For LiCl (rock salt), the share of Cl replaced by Br giving a band gap of 5.44 eV within 0.07 eV is sought through PBE calculations in Quantum ESPRESSO 7.5. Within this study, simulations are restricted to 0, 25, 50, 75 and 100 %.

Starting from 25 %, the result is 5.84 eV. Above target after one run, the search continues at 50 %, with a result of 5.46 eV. The result agrees with the target of 5.44 eV within the tolerance, and the search is complete.